The lattice parameter a of AlBN2 (P3m1) as a function of share of Al replaced by In

To pin down the share of Al replaced by In at which AlBN2 (P3m1) had a lattice parameter a of 3.0429 Å, within 0.0090 Å, a series of PBEsol runs was made in VASP. Only a fixed set of settings was available for the simulations: 0, 33.3, 66.7 and 100 %.

The search began at 66.7 %, which gave 2.9780 Å. That was too low, and a single run could not show which way to go, so a second run followed at 33.3 %. It gave 2.9157 Å. Moving away from the target prompted a turn to 100 %, giving 3.0401 Å. That settled it. The result lay within the tolerance, and three runs had been enough.

Each run mentioned above is listed here in the order in which it was done.

| share replaced (%) | a (Å) |
|---|---|
| 66.7 | 2.9780 |
| 33.3 | 2.9157 |
| 100 | 3.0401 |